You want to know what thickness of a film with (010) faces brings the ionisation energy of CaF2 (Pnma) to 9.36 eV, give or take 0.08 eV. I find out with LDA in SIESTA. The geometries are those relaxed with PBEsol, a separate step with another method. Keep in mind that the setup allows 3.6, 5.3, 7.1 and 8.9 Å and nothing else.

Starting at 5.3 Å, I get a value of 8.51 eV. Too low so far, and one point does not show which way to move. A second run at 8.9 Å gives 7.76 eV. The last step goes the wrong way, so I try 3.6 Å, on the other side. It gives 9.34 eV. It falls within the tolerance, which ends the search after three runs.